The formation energy of 8 crystals of space group Pm-3 that contain tungsten is calculated one candidate at a time, with PBE in VASP, until one comes within 0.0070 eV/atom of 0.8395 eV/atom.

Values of mean nearest-neighbour distance from earlier calculations are available for all candidates and are given below.

```
candidate  mean nearest-neighbour distance (Å)
Na7W                                    3.0418
TiW7                                    2.6103
W7Mo                                    2.6138
CoIrW6                                  2.5482
AlW6Si                                  2.5534
NbW7                                    2.6239
AlPtW6                                  2.5593
TaW7                                    2.6254
```

Previous results for crystals of space group Pm-3 that contain tungsten show mean nearest-neighbour distance and formation energy rising together in most cases, those with a larger mean nearest-neighbour distance having a higher formation energy. This was used to direct the search.

The first calculation, for TiW7, yields a formation energy of 0.0854 eV/atom. Since the result is too low, TaW7 is chosen next for its larger mean nearest-neighbour distance of 2.6254 Å. Its calculated value is 0.0995 eV/atom. The value falls short of the target. The next candidate therefore has a larger mean nearest-neighbour distance: Na7W, at 3.0418 Å, which gives 0.8354 eV/atom. This crystal is therefore the one sought.